### The pressure at which Ge3SnTe2S2 (P4/mmm) reaches a target volume per atom

The question was at which pressure the volume per atom of Ge3SnTe2S2 (P4/mmm) comes to 23.42 Å³, within 0.04 Å³. We answered it with PBEsol calculations in VASP. Runs can be performed at 0, 0.5, 1, 1.5 and 2 GPa, and at no other setting.

The first run, at 0 GPa, gave 24.19 Å³. So far the result is too high. It is known that pressure lowers the volume per atom. The search therefore moves to 1 GPa. There the value is 23.80 Å³. A straight line through the last two runs reaches the target at about 1.97 GPa. The nearest available setting is 2 GPa, which gave 23.45 Å³. This lies within the tolerance of the target value. No further runs are needed.